**Biaxial strain in the (001) plane as a means to set the volume per atom of Hg5Te3Se2 (R3m)**

At which biaxial strain in the (001) plane does the volume per atom of Hg5Te3Se2 (R3m) come to 33.07 Å³, within 0.06 Å³? This is answered with r2SCAN in the unnamed code. Runs are available only at 0, +1, +2 and +3 %.

The first run, at +1 %, gives 33.50 Å³. The result so far is too high. Since stretching a crystal usually gives it more volume, the next setting is 0 %. It gives 33.10 Å³. This meets the target of 33.07 Å³ within the tolerance. The search is complete.